Biaxial strain in the (100) plane needed for the target band gap of Zn2CdTe3 (C222_1)

The task is to find the biaxial strain in the (100) plane giving Zn2CdTe3 (C222_1) a band gap of 1.75 eV, to within 0.01 eV. Runs are done with HSE06@PBE in GPAW 26.7.0. All calculations use structures relaxed with r2SCAN. Calculations can be run at 0, +0.75, +1.5 and +2.25 % and at no other settings.

The first run, at +2.25 %, gives 1.57 eV. Since the first run, at an extreme setting, came out too low, settings on only one side are left. Next: +1.5 %, giving 1.64 eV. By a straight line through the last two points, the target lies near +0.32 %. At 0 %, the closest available, the result is 1.75 eV. The target, 1.75 eV, is met within tolerance. Search complete.

Summary of all runs so far, in the order they were made:

| strain (%) | band gap (eV) |
|---|---|
| 2.25 | 1.57 |
| 1.5 | 1.64 |
| 0 | 1.75 |